# The biaxial strain in the (0001) plane needed for a chosen minimum direct gap in WMoSe3S (P3m1)

Target: a minimum direct gap of 1.051 eV for WMoSe3S (P3m1), with a tolerance of 0.030 eV. We vary the biaxial strain in the (0001) plane and calculate each case with vdW-DF-C09 in SIESTA 5.4.2. Before these calculations, the structures had been relaxed with PBE+D3(BJ). The available runs are at -3, -1.5, 0, +1.5 and +3 % only.

At 0 % the result is 1.324 eV. That is too high. One run does not tell us which way to go, so we try -3 % next and get 1.623 eV. Fit a straight line to the last two results and the target lands at roughly +2.7 %. At +3 %, the nearest setting, we get 1.036 eV. That is inside the tolerance. No further runs are needed.